The question addressed is at which strain along [0001] under uniaxial stress the band gap of Al3GaO6 (R-3) comes to 4.750 eV, within 0.020 eV. It is answered with PBEsol calculations in ABINIT. No settings other than -3, -1.5, 0, +1.5 and +3 % can be used for runs.

A first run is made at 0 % and gives 4.683 eV. The value lies below the target. To establish the direction, a further run is made at -1.5 %, which gives 4.762 eV. The tolerance is met, and the search is concluded after two runs. Exactly 4.750 eV is estimated, by interpolation, to be reached at about -1.27 %.